There are 11 crystals of space group Pmm2 to choose from. We want one whose effective electron mass is 0.64 mₑ, within 0.02 mₑ, and we calculate one candidate at a time with PBEsol in Quantum ESPRESSO. For every candidate, the band gap is already known from earlier calculations. Here they are.

| candidate | band gap (eV) |
|---|---|
| Zn4Te3Se | 1.00 |
| BeCdSeS | 1.48 |
| KLiTa2O6 | 2.15 |
| NaLiTa2O6 | 2.20 |
| MgZn5Se6 | 1.40 |
| Ga3InAs2P2 | 0.57 |
| Zn4TeSeS2 | 1.10 |
| BaSrHfTiO6 | 2.55 |
| YAlIn2N4 | 0.30 |
| Ca3ZnO4 | 1.83 |
| RbLiTa2O6 | 2.14 |

We can make use of earlier results for crystals of space group Pmm2. In those, the band gap and the effective electron mass mostly rise together, so a larger band gap points to a larger effective electron mass.

Our first calculation is for Ca3ZnO4. The effective electron mass is 0.37 mₑ.

That is too low, so next we pick a crystal with a larger band gap: BaSrHfTiO6, at 2.55 eV. It gives 0.65 mₑ.

That is close enough to 0.64 mₑ, and the search ends with this crystal.